Here I looked for the biaxial strain in the (110) plane that gives C (Ia-3) a band gap of 2.349 eV, allowing a deviation of 0.010 eV. All runs used PBEsol in VASP. Keep in mind that we can only run the calculations at -2.4, -1.2, 0, +1.2 and +2.4 %, so the answer has to be one of those settings.

Starting at 0 %, the value is 2.283 eV.

Since the result falls short and one run says nothing about the direction, the next step is simply a test at +2.4 %. That gives 2.344 eV. Since this is within the tolerance, the search is finished, with two runs in total.